The task is to pick out, among 13 crystals of three elements, one with a band gap of 2.317 eV, within 0.100 eV. Each candidate is calculated in turn with PBEsol in GPAW. All values refer to crystal structures that were relaxed beforehand with PBE.

What is known beforehand is the mean atomic mass of each crystal, listed in the table below.

| candidate | mean atomic mass (u) |
|---|---|
| Ga3AlN4 (Pm) | 37 |
| YIn3N4 (Cmmm) | 61 |
| KAu3S2 (C2/m) | 116 |
| HfTiO4 (P-4m2) | 48 |
| AlGa3Sb4 (P3m1) | 90 |
| PdReAs (P-62m) | 123 |
| Li2CO3 (C2/c) | 12 |
| SnSiO4 (P6_3) | 35 |
| ZnSnO3 (Ibam) | 46 |
| Nb3SnS8 (P-4m2) | 54 |
| Zn2SeS (Cm) | 60 |
| CaAl2Ge2 (P-3m1) | 48 |
| LuAlO3 (R3m) | 50 |

For crystals of three elements, previous calculations show that those with a higher mean atomic mass usually have a smaller band gap, and the search makes use of this trend.

1. The search starts with AlGa3Sb4, which gives 0.000 eV.
2. The result falls short, which calls for a crystal with a lower mean atomic mass. The choice falls on ZnSnO3, at 46 u, and the calculation gives 1.374 eV.
3. Joining the last two results with a straight line points to a mean atomic mass of about 16 u. Among those still untried, Li2CO3 (12 u) is nearest, and its result is 5.033 eV.
4. Drawing a straight line through the two latest results suggests a mean atomic mass of roughly 37 u. The nearest remaining candidate is Ga3AlN4, at 37 u, which yields 2.244 eV.

This result is close enough to the target of 2.317 eV, which makes this crystal the one sought.